Using PET-OMat-S in UPET, candidates from 11 crystals of space group P-4m2 are calculated one after another until one has a maximum zone-centre phonon frequency without LO shift of 171.91 cm⁻¹, within 20.00 cm⁻¹.

The table lists the mean nearest-neighbour distance of every candidate, taken from earlier calculations.

| candidate | mean nearest-neighbour distance (Å) |
|---|---|
| Mn4GaCo2Si | 2.45 |
| TiTaAl3Co3 | 2.63 |
| Zr2SiGeS2 | 2.64 |
| KCuTeN2 | 2.36 |
| Ti3VO8 | 1.95 |
| MoSiC2 | 1.94 |
| MnCo2Ni4Pd | 2.51 |
| In2Co3Ni3C2 | 2.08 |
| YCuS2 | 2.43 |
| Ni2BiBr | 2.47 |
| Ca2ZrMnBi4 | 3.11 |

Among crystals of space group P-4m2, a larger mean nearest-neighbour distance has mostly gone with a lower maximum zone-centre phonon frequency without LO shift in earlier results, and the choice follows this. For MnCo2Ni4Pd, the first candidate, the result is 263.68 cm⁻¹. That is too high, so a crystal with a larger mean nearest-neighbour distance is next: Zr2SiGeS2, at 2.64 Å. It gives 309.92 cm⁻¹. The result for Zr2SiGeS2 moved away from the target, against the rule of thumb. Mean nearest-neighbour distance is not all that counts. The search goes on. We are above the target. We pick a crystal with a larger mean nearest-neighbour distance. That is Ca2ZrMnBi4, with 3.11 Å, and it gives 179.36 cm⁻¹. This crystal is the one looked for, found after three runs.